Calculations with r2SCAN in GPAW 26.7.0 are used to identify which of 13 films that contain aluminium reaches a surface energy of 1.261 J/m², within 0.050 J/m², by taking the candidates one at a time. Each candidate's mean nearest-neighbour distance is available from earlier calculations, and the table that follows sets these values side by side.

```
candidate        crystal structure    film  mean nearest-neighbour distance (Å)
Ga3AlAs4(11-20)               P3m1  10.0 Å                                 2.43
Al2InAs3(11-20)               P3m1   8.2 Å                                 2.47
LuAl3(0001)               P6_3/mmc   4.6 Å                                 2.72
AlGa2As3(11-20)               P3m1   4.0 Å                                 2.39
AlGa4As5(010)                   Cm   4.0 Å                                 2.39
Al3As2P(010)                  Imm2  17.9 Å                                 2.40
Al2SbP(11-20)                  R3m   8.3 Å                                 2.42
AlIn2As2P(010)                Imm2   6.2 Å                                 2.52
AlCuRu(110)           half-Heusler   6.0 Å                                 2.42
Al2GaAs3(010)                 Imm2  18.3 Å                                 2.45
Zr3Al(0001)               P6_3/mmc   7.5 Å                                 2.99
TiAl(101)                   P4/mmm   4.6 Å                                 2.76
AlIn2As3(100)                I-4m2  10.5 Å                                 2.54
```

Since earlier results for films that contain aluminium show that a larger mean nearest-neighbour distance mostly goes with a higher surface energy, the mean nearest-neighbour distance of each candidate serves as a guide in choosing which one to try.

For the first candidate, TiAl(101), the surface energy is found to be 1.898 J/m².

That result is too high, so a crystal with a smaller mean nearest-neighbour distance comes next: AlIn2As2P(010), whose mean nearest-neighbour distance is 2.52 Å. It gives 0.693 J/m².

Being below the target, the result points toward a larger mean nearest-neighbour distance, so we calculate LuAl3(0001) (2.72 Å) and find 1.269 J/m².

This is within the tolerance around the target of 1.261 J/m², so the crystal sought has been found.